For ZrHfO4 (Pc), which strain along [010] under uniaxial stress brings the mean nearest-neighbour distance to 2.077 Å? We accept a result within 0.001 Å. Calculations are done with MACE-MPA-0, using MACE. The setting is limited to a fixed set. It can take 0, +0.8, +1.6 and +2.4 %, and nothing in between.

The first run is at +0.8 %. It gives 2.084 Å. That is above the target. A single run cannot tell the direction, so we also try +2.4 %. It gives 2.077 Å. That is close enough to 2.077 Å. We stop here.